From a set of 9 crystals that contain sulfur, a crystal with a Fermi velocity of 7.206 ×10⁵ m/s (tolerance 0.200 ×10⁵ m/s) is sought. The calculations are carried out with revPBE in FLEUR, for one candidate at a time. All structures used here were previously relaxed with PBE.

The following table lists the candidates together with their mean atomic mass, which is already known.

```json
[
  {"candidate": "CaCuS2", "structure": "P4/mmm", "mean atomic mass (u)": 41.94},
  {"candidate": "YS", "structure": "rock salt", "mean atomic mass (u)": 60.48},
  {"candidate": "CeS", "structure": "rock salt", "mean atomic mass (u)": 86.09},
  {"candidate": "ScS", "structure": "rock salt", "mean atomic mass (u)": 38.51},
  {"candidate": "MnS", "structure": "rock salt", "mean atomic mass (u)": 43.50},
  {"candidate": "YbTlSeS", "structure": "R3m", "mean atomic mass (u)": 122.12},
  {"candidate": "EuTlSeS", "structure": "R3m", "mean atomic mass (u)": 116.84},
  {"candidate": "LaS", "structure": "rock salt", "mean atomic mass (u)": 85.48},
  {"candidate": "CdCuS2", "structure": "R3m", "mean atomic mass (u)": 60.02}
]
```

The search is guided by earlier results for crystals that contain sulfur: in these, a higher mean atomic mass is mostly accompanied by a lower Fermi velocity.

The search begins with CaCuS2, for which the calculated Fermi velocity is 6.760 ×10⁵ m/s.

With the value too low, ScS is chosen next for its lower mean atomic mass of 38.51 u. The calculation returns 7.141 ×10⁵ m/s.

This is close enough to the target of 7.206 ×10⁵ m/s, and the search concludes with this crystal after two runs.